Finding the biaxial strain in the (001) plane that gives Nb (bcc) a chosen Drude plasma energy

For Nb (bcc), I searched for the biaxial strain in the (001) plane that gives a Drude plasma energy of 9.104 eV within 0.010 eV, using calculations with r2SCAN in the unnamed plane-wave code. Runs were possible only at 0, +0.8, +1.6 and +2.4 %, so I had to choose from these values.

I began with a run at 0 %, which gave 9.286 eV. I began with the extreme setting, but the value it gave was too high. All remaining settings lay on one side of it. With +1.6 % I obtained 9.103 eV. Since this lies within the tolerance, I took it as the final result and stopped.